Adjusting the biaxial strain in the (0001) plane to bring Zn2SeS (P3m1) to a target volume per atom

At what biaxial strain in the (0001) plane does the volume per atom of Zn2SeS (P3m1) reach 21.526 Å³, within 0.020 Å³? To be settled by MACE-MPA-0 calculations in MACE. Possible settings for the runs: -1.5, -1, -0.5 and 0 % only.

First run at -0.5 %: 21.849 Å³.

The result is too high, and stretching a crystal usually gives it more volume. Moved to -1 % accordingly, which gives 21.692 Å³.

The last two runs, joined by a straight line, meet the target at roughly -1.53 %. Using -1.5 %, the nearest available, gives 21.536 Å³.

This meets the target. Setting -1.5 %, result 21.536 Å³, after three runs.

Summary of the runs above, earliest first.

```
strain (%)	volume per atom (Å³)
-0.5	21.849
-1	21.692
-1.5	21.536
```